Finding the strain along [0001] under uniaxial stress that gives InP (wurtzite) a chosen density

Using PBE in the unnamed code, we look for the strain along [0001] under uniaxial stress at which InP (wurtzite) has a density of 4.53 g/cm³, give or take 0.01 g/cm³. The workflow can run calculations only at 0, +1.5, +3 and +4.5 %.

The first run, at +4.5 %, gives 4.45 g/cm³.

The next run uses +3 %. It was chosen because the value so far is too low and because stretching a crystal usually lowers its density. The result is 4.50 g/cm³.

The linear estimate from the last two runs is about +2.1 %, so the next run is at +1.5 %, the nearest available setting. It gives 4.54 g/cm³.

Since this is close enough to 4.53 g/cm³, within the tolerance, no further runs are needed. The search took three runs in total.

All runs described so far are summarized below, listed in the order they were performed.

```
strain (%),density (g/cm³)
4.5,4.45
3,4.50
1.5,4.54
```